Using VASP 6.6.1 and PBE, the mean nearest-neighbour distance of 10 crystals of four elements is calculated candidate by candidate until one reaches 2.019 Å within 0.040 Å.

We start from the mean atomic mass, which is known for all candidates:

```
candidate   structure  mean atomic mass (u)
Ba2LaNbO6        C2/m                    60
ZrHf2VO8         Pmm2                    52
Sc2GaBN4         Aem2                    28
ZnCuRh4O8       F-43m                    48
Rb6SbPTe8        Amm2                   105
Co3Pd2PtO6       C2/m                    57
Al4BiSbAs2        R3m                    74
Hf2TiMoSi4       Pmm2                    77
Na2TiPbO4       I-4m2                    46
LiMgHgPd        F-43m                    85
```

Earlier results for crystals of four elements show that those with a higher mean atomic mass mostly have a larger mean nearest-neighbour distance. This guides the choice of the next candidate.

Starting with Ba2LaNbO6, the calculation gives a mean nearest-neighbour distance of 2.199 Å. To bring the result down, the search picks a crystal with a lower mean atomic mass: ZrHf2VO8 (52 u). It gives 2.029 Å. With this crystal the search ends after two runs.